Search over biaxial strain in the (001) plane for the mean nearest-neighbour distance of SnSb (rock salt)

This section finds, by SevenNet-l3i5 calculations in SevenNet, the biaxial strain in the (001) plane at which the mean nearest-neighbour distance of SnSb (rock salt) comes within 0.001 Å of 3.075 Å. Calculations are available only at 0, +0.8, +1.6 and +2.4 %.

Starting at 0 %, the value obtained is 3.096 Å. The value from the first run, taken at the outermost setting, was too high. This left one side of the range open, and +1.6 % was tried next, with the result 3.081 Å. By a linear estimate from the two latest runs, the target lies at about +2.24 %. The run is made at +2.4 %, the nearest possible setting, and gives 3.075 Å. This is within the tolerance of the target, and the search ends.